Memo: density requirement and candidate selection among crystals that contain platinum

Using the unnamed code with PBE, 11 crystals that contain platinum are screened one at a time for a density of 9.15 g/cm³, within 0.20 g/cm³. Known values of mean atomic mass for all candidates are given in the following table.

```json
[
  {"candidate": "NiPtSn2 (P-3m1)", "mean atomic mass (u)": 123},
  {"candidate": "NaPt4Sb2 (R-3m)", "mean atomic mass (u)": 150},
  {"candidate": "Cd3Ni2Pt2Sn3 (Pm)", "mean atomic mass (u)": 120},
  {"candidate": "Ti4PdPt3Si8 (Pm)", "mean atomic mass (u)": 69},
  {"candidate": "PtSi (zinc blende)", "mean atomic mass (u)": 112},
  {"candidate": "TiPt (CsCl type)", "mean atomic mass (u)": 121},
  {"candidate": "Pt8SiGe3 (P4/mmm)", "mean atomic mass (u)": 151},
  {"candidate": "PtBi2 (CdI2 type)", "mean atomic mass (u)": 204},
  {"candidate": "Ti4NiPt3Si8 (Pm)", "mean atomic mass (u)": 66},
  {"candidate": "Mg2PdPt (C2/m)", "mean atomic mass (u)": 88},
  {"candidate": "Cu5Pt3 (P-6m2)", "mean atomic mass (u)": 113}
]
```

Within crystals that contain platinum, the mean atomic mass and the density have tended to rise together: those with a higher mean atomic mass mostly have a higher density. This informs the choice.

The first candidate is NaPt4Sb2, and its density comes out as 12.15 g/cm³. Next, PtSi, picked for its lower mean atomic mass of 112 u because the last value was too high. It returns 9.26 g/cm³. Target of 9.15 g/cm³ met. This crystal is the one the search was after.